Finding the biaxial strain in the (001) plane that gives CuO (P4_2/mmc) the Fermi velocity we want

We now use FLEUR MaX-R8.1 and PBE to find out at what biaxial strain in the (001) plane the Fermi velocity of CuO (P4_2/mmc) comes to 2.964 ×10⁵ m/s, allowing a tolerance of 0.006 ×10⁵ m/s. Each calculation has to use one of the settings listed here: -1.5, -0.75, 0, +0.75 and +1.5 %.

Our first calculation is at 0 %. The result is 2.907 ×10⁵ m/s.
Since the result is too low and one point tells us nothing about the direction, we add a run at +0.75 %. This gives 2.937 ×10⁵ m/s.
The last two runs define a straight line, which crosses the target near +1.43 %. The closest setting on offer is +1.5 %. It gives 2.966 ×10⁵ m/s.
That is close enough to the target of 2.964 ×10⁵ m/s, and we can stop.